We want to find the strain along [110] under uniaxial stress at which RuSi (CsCl type) has a density of 8.713 g/cm³, allowing 0.005 g/cm³ either way. Each run is a calculation with PET-OMAD-S in UPET. Runs are available at -1.5, -0.75, 0, +0.75 and +1.5 % and at no other settings.

We start at +1.5 % and get 8.665 g/cm³.

The value so far is too low. We know that stretching a crystal usually lowers its density, so the next setting to try is +0.75 %. It gives 8.691 g/cm³.

The straight line through our last two points crosses the target near +0.12 %. Running at 0 %, the closest setting, gives 8.715 g/cm³.

That is within the tolerance, and no further runs are needed.

Below is the full list of runs from the steps above, kept in the order in which they were made.

| strain (%) | density (g/cm³) |
|---|---|
| 1.5 | 8.665 |
| 0.75 | 8.691 |
| 0 | 8.715 |